The target is a minimum direct gap of 1.602 eV, within 0.100 eV. The candidates are 16 crystals that contain indium. Each run uses r2SCAN in the unnamed code on one candidate.

For each candidate, the mean nearest-neighbour distance is already known from previous calculations. The table collects these values.

| candidate | structure | mean nearest-neighbour distance (Å) |
|---|---|---|
| AlGaIn4As6 | Cm | 2.52 |
| ZnIn2S4 | spinel | 2.45 |
| AlInP2 | Pmn2_1 | 2.41 |
| Cs2RbInF6 | Fm-3m | 2.39 |
| Sc2GaInN4 | P3m1 | 2.05 |
| LiInSnO4 | Pmc2_1 | 2.00 |
| Y2Sc2Ga2InN7 | Imm2 | 2.21 |
| In2Au2SeS3 | C2 | 2.40 |
| InFeO3 | R32 | 2.04 |
| Al2In2As3P | Pm | 2.47 |
| AlInSbAs | Pm | 2.58 |
| Ga2In2Te5S | Cm | 2.60 |
| In5As4P | Imm2 | 2.61 |
| AlGa2InP4 | P3m1 | 2.39 |
| AlGaIn2S6 | R3 | 2.44 |
| InAgS2 | I4/mcm | 2.64 |

Within crystals that contain indium, the minimum direct gap is mostly smaller where the mean nearest-neighbour distance is larger. This rule from earlier results directs the search.

1. The first candidate is InAgS2. Its minimum direct gap comes out as 0.868 eV.
2. Too low a value calls for a smaller mean nearest-neighbour distance. The next candidate is AlInSbAs, at 2.58 Å. The result is 0.517 eV.
3. Contrary to the rule of thumb, AlInSbAs moved the result away from the target. Other factors besides the mean nearest-neighbour distance play a part. The search goes on from here. Since we are below the target, we choose a crystal with a smaller mean nearest-neighbour distance. AlGaIn2S6, at 2.44 Å, gives 1.690 eV.

The tolerance is met. The search ends after three runs.